ZnCdO2 (P3m1): Debye temperature as controlled by share of Cd replaced by Mg

The question addressed here is what share of Cd replaced by Mg gives ZnCdO2 (P3m1) a Debye temperature of 400 K, to within 10 K. Each step is a calculation with SevenNet-0, carried out in SevenNet. The available settings are limited to 0, 33.3, 66.7 and 100 %.

The first run, at 100 %, gives 474 K. The first run used a setting at one end of the available range, and its value was too high. Only settings on one side therefore remain, and the next is 66.7 %, which gives 400 K. This meets the target within the tolerance, and the search finished after two runs.